# Finding a crystal with a set electron affinity among films that contain nitrogen

This search covers 9 films that contain nitrogen. The target is an electron affinity of 4.351 eV, with a tolerance of 0.070 eV, and I calculate the candidates singly with HSE06@PBE in GPAW. Before these calculations, the structures had been relaxed with PBE.

Here are the known values of the band gap for the candidates, taken from earlier calculations.

```json
[
  {"candidate": "AlBN2(010)", "crystal structure": "Cm", "film": "5.3 Å", "band gap (eV)": 3.13},
  {"candidate": "InAlN2(100)", "crystal structure": "Pna2_1", "film": "14.4 Å", "band gap (eV)": 2.01},
  {"candidate": "LiPN2(110)", "crystal structure": "I-42d", "film": "8.1 Å", "band gap (eV)": 4.38},
  {"candidate": "Al5InN6(10-10)", "crystal structure": "P31m", "film": "4.8 Å", "band gap (eV)": 2.83},
  {"candidate": "GaAl3N4(010)", "crystal structure": "Cm", "film": "6.3 Å", "band gap (eV)": 3.73},
  {"candidate": "Ge15As2N18(0001)", "crystal structure": "–", "film": "8 Å, As at the surface", "band gap (eV)": 2.02},
  {"candidate": "Ga3InN4(010)", "crystal structure": "Cm", "film": "5.0 Å", "band gap (eV)": 1.83},
  {"candidate": "Al2GaP2N(100)", "crystal structure": "I-4m2", "film": "5.5 Å", "band gap (eV)": 0.93},
  {"candidate": "Ga2InN3(010)", "crystal structure": "Imm2", "film": "15.0 Å", "band gap (eV)": 1.67}
]
```

I used a trend from earlier results for films that contain nitrogen. Those with a larger band gap mostly have a smaller electron affinity.

Starting with Al5InN6(10-10), I get 3.623 eV for the electron affinity. The value is below the target. I therefore chose Ga3InN4(010), with its smaller band gap of 1.83 eV, and got 4.417 eV. This is the crystal I was looking for, so the search ends after two runs.